## Crystals that contain oxygen selected by band gap

This section identifies which of 14 crystals that contain oxygen has a band gap of 2.7 eV, within 0.2 eV. The band gap is calculated for one candidate at a time with RPBE in Quantum ESPRESSO. Before these calculations, the structures had been relaxed using LDA. The candidates and their previously known mean atomic mass are as follows.

| candidate | mean atomic mass (u) |
|---|---|
| MgSiO3 (Pbcn) | 20.08 |
| SrMgNb2O6 (P4/mmm) | 39.37 |
| ScGaIn2O6 (R3) | 44.03 |
| Ba2HfTiO6 (Amm2) | 59.70 |
| Sc2TiGeO6 (R3) | 30.64 |
| SrCaNb2O6 (P4/mmm) | 40.95 |
| ZrTi3O8 (C2/m) | 30.23 |
| MgSiO3 (Pnma) | 20.08 |
| TiO (NiAs type) | 31.93 |
| TiO (C2/m) | 31.93 |
| La2TiRuO6 (Fm-3m) | 52.28 |
| La2TiBiO6 (Fm-3m) | 63.07 |
| YScSi2O7 (C2) | 27.46 |
| LaY2ScSi4O14 (C2) | 31.73 |

Earlier results for crystals that contain oxygen show that those with a higher mean atomic mass mostly have a smaller band gap. This trend guides the choice of candidates.

The first candidate is La2TiBiO6, with a band gap of 0.0 eV. This is too low, so a crystal with a lower mean atomic mass is taken next: ScGaIn2O6, whose mean atomic mass is 44.03 u. It gives 2.8 eV. With its result inside the tolerance, this crystal is the one sought, and no further candidates are examined.